The longitudinal speed of sound of crystals of space group Pm and the selection of a candidate

In this section, 9 crystals of space group Pm were searched for one with a longitudinal speed of sound of 3.56 km/s to within 0.10 km/s. The runs were made one after another with MACE-MPA-0+D3(BJ) in MACE 0.3.16.

The table below lists the mean nearest-neighbour distance of the candidates, taken from earlier calculations.

| candidate | mean nearest-neighbour distance (Å) |
|---|---|
| Hf2GeSnO8 | 1.9618 |
| ZnCdBi4O12 | 2.1286 |
| ZnGa6SiN8 | 1.8874 |
| ZnIn6SiN8 | 2.0322 |
| Ga4Te2SeS | 2.4632 |
| ZnAl6SiN8 | 1.8467 |
| Ba2C2S2IN2Cl | 2.0385 |
| Al2Ga5InSb2P6 | 2.4009 |
| MgZn2Sn3O6 | 2.0349 |

Previous results had indicated that, among crystals of space group Pm, a larger mean nearest-neighbour distance usually meant a lower longitudinal speed of sound, and candidates were chosen with this in view.

The search began with ZnAl6SiN8, which gave 9.57 km/s.

As the value was above the target, Al2Ga5InSb2P6 was calculated next, having a larger mean nearest-neighbour distance, 2.4009 Å. It gave 5.02 km/s.

Too high a value led to Ga4Te2SeS, whose mean nearest-neighbour distance of 2.4632 Å was larger. The calculation gave 3.48 km/s.

It was thus the crystal that had been looked for, with a result matching the target of 3.56 km/s.